Calculations with PBE in GPAW determine the thickness of a film with (110) faces at which the band gap of CdTe (zinc blende) comes to 1.61 eV, within 0.01 eV. Geometries were taken from a prior relaxation with PBEsol. Runs are available only at 6.9, 9.2, 11.5 and 13.8 Å.

A first calculation at 13.8 Å yields 1.32 eV. The starting setting lay at the limit of the range, and its value was below the target. All remaining candidates lay on one side of it. 11.5 Å was tried next and gave 1.40 eV. Continuing in the same direction, the next run at 9.2 Å gives 1.55 eV. The change was in the right direction but too small. Going further, to 6.9 Å, gives 1.61 eV. This lies within the tolerance of the target, so the search ends.